Using r2SCAN+rVV10 in VASP 6.6.1, we work through 11 crystals of four elements, one at a time, in search of a mean nearest-neighbour distance of 2.2281 Å within 0.0400 Å.

The table below lists the known mean atomic mass of every candidate.

| candidate | mean atomic mass (u) |
|---|---|
| Ge3SnTeSe3 (Pm) | 87.64 |
| TaWSe3S (P3m1) | 105.63 |
| HfNbTe3S (P3m1) | 114.38 |
| Ga4Tl4Se7S (Pm) | 105.08 |
| TiTaSn2O6 (Pmm2) | 56.22 |
| Ta2W3CN4 (P3m1) | 98.15 |
| InGeSbTe4 (Cm) | 117.09 |
| ZnHgTeSe (R3m) | 118.14 |
| Ba2ZrSnO6 (Fm-3m) | 58.06 |
| ZrHfGe2O8 (I-4m2) | 45.25 |
| YGa2BN4 (P3m1) | 36.90 |

Among crystals of four elements, a higher mean atomic mass mostly goes with a larger mean nearest-neighbour distance, according to earlier results. The search uses this to pick the next candidate. We calculate ZnHgTeSe first and obtain 2.5449 Å. To bring the result down, we take a crystal with a lower mean atomic mass, namely Ge3SnTeSe3 at 87.64 u. Its result is 2.6204 Å. The result for Ge3SnTeSe3 goes against the rule of thumb and away from the target, showing that the mean atomic mass does not settle the question alone. Since the result is too high, the next candidate has a lower mean atomic mass. We choose TiTaSn2O6 (56.22 u) and obtain 2.0010 Å. From a linear estimate through the last two results, the target lies at a mean atomic mass of about 67.74 u. The closest remaining crystal, Ba2ZrSnO6 (58.06 u), gives 2.2428 Å. With this value within the tolerance, the search has found its crystal after four runs.